Which of these 15 crystals of space group P2_1/m has a band gap of 5.453 eV, within 0.300 eV? The band gap is calculated with mBJ in VASP, one candidate at a time. The crystal structures were relaxed with PBEsol before these calculations. The table below gives the known mean atomic mass for each candidate.

| candidate | mean atomic mass (u) |
|---|---|
| NaHO | 13 |
| Y2Si2O7 | 31 |
| SiGeSnN4 | 39 |
| Mn2SO | 39 |
| GeSnO4 | 43 |
| SnPbTeS | 121 |
| Ge2SiN4 | 33 |
| MgGe3O4 | 38 |
| LaYO3 | 55 |
| GeSn2N4 | 52 |
| SbAs | 98 |
| HfSi2N4 | 42 |
| KIO3 | 43 |
| K2BiPCO7 | 37 |
| LaAlO3 | 43 |

As a guide, earlier results show that crystals of space group P2_1/m with a higher mean atomic mass mostly have a smaller band gap. The first crystal calculated is LaYO3. Its band gap is 4.964 eV. To bring the value up, a crystal with a lower mean atomic mass is needed. GeSn2N4, with a mean atomic mass of 52 u, gives 1.731 eV. GeSn2N4 breaks the rule of thumb, moving away from the target. So the mean atomic mass is only a rough guide, and the search goes on from here. Since the result is below the target, a crystal with a lower mean atomic mass comes next. NaHO, at 13 u, gives 6.917 eV. A linear estimate based on the last two results gives a mean atomic mass of about 24 u. Since Y2Si2O7 is nearest among those left, at 31 u, it is calculated next and gives 7.260 eV. Against the rule of thumb, Y2Si2O7 ends up further from the target. Clearly the mean atomic mass is not the only thing that matters here, so the search continues. To bring the value down, a crystal with a higher mean atomic mass is needed. GeSnO4, with a mean atomic mass of 43 u, gives 3.083 eV. From a straight line through the last two points, the target corresponds to a mean atomic mass of roughly 36 u. Among the remaining crystals, K2BiPCO7 with 37 u comes closest. It gives 5.504 eV. That is close enough to 5.453 eV, which makes this the crystal the search was after.